Which of the crystals of space group P31m reaches a target Debye temperature

The question is which of 9 crystals of space group P31m has a Debye temperature of 310.7 K, to within 20.0 K. We answer it with SevenNet-l3i5 calculations in SevenNet, one candidate at a time. Earlier calculations report the mean nearest-neighbour distance of all candidates, and the table below summarises these values.

| candidate | mean nearest-neighbour distance (Å) |
|---|---|
| MgZn5O6 | 1.998 |
| B6Sb3As2P | 2.083 |
| In6AsN5 | 2.230 |
| Sc6AsN5 | 2.139 |
| MgZn2Cd3Te6 | 2.762 |
| Rb3As5O9 | 1.977 |
| Zn3Si2GeP6 | 2.277 |
| Al2Ga3InN6 | 1.948 |
| Si5SnC6 | 1.911 |

For crystals of space group P31m, earlier results link a larger mean nearest-neighbour distance to a lower Debye temperature in most cases, which directs the search.

Starting with Si5SnC6, we find a Debye temperature of 796.3 K.

Since the result is too high, the next candidate has a larger mean nearest-neighbour distance. For MgZn2Cd3Te6 (2.762 Å), we obtain 166.2 K.

This is too low, so we turn to a crystal with a smaller mean nearest-neighbour distance: Zn3Si2GeP6, with 2.277 Å, gives 327.1 K.

With this result, the search finds the crystal that matches the target of 310.7 K.